**A target band gap among crystals of space group Cm**

To find a band gap of 2.0 eV within 0.1 eV among 11 crystals of space group Cm, the candidates are calculated one by one with HSEsol in VASP 6.6.1. All calculations start from structures relaxed beforehand with PBEsol. Each candidate's mean atomic mass is known in advance and appears in the following table.

| candidate | mean atomic mass (u) |
|---|---|
| MgZn3Se4 | 67 |
| Sn2Sb2Se5 | 97 |
| Zn2Cd3Se2S3 | 72 |
| AlIn4As5 | 86 |
| YSc3GaN5 | 36 |
| TiSn3Te2Se2S4 | 79 |
| Sn2Sb2Te5 | 124 |
| Al2AsP | 40 |
| SiGe3 | 61 |
| InAlN2 | 42 |
| Si2Ge | 43 |

Among crystals of space group Cm, a higher mean atomic mass mostly goes with a smaller value of band gap, according to earlier results. The search makes use of this.

For MgZn3Se4, the first candidate, the calculation gives 2.5 eV. This result is too high, so the next candidate has a higher mean atomic mass: TiSn3Te2Se2S4, with 79 u. It gives 0.0 eV. The last two results, joined by a straight line, point to a mean atomic mass of about 69 u. Zn2Cd3Se2S3, with 72 u, is the closest remaining candidate and gives 2.0 eV. This is the crystal that was looked for, and the search ends.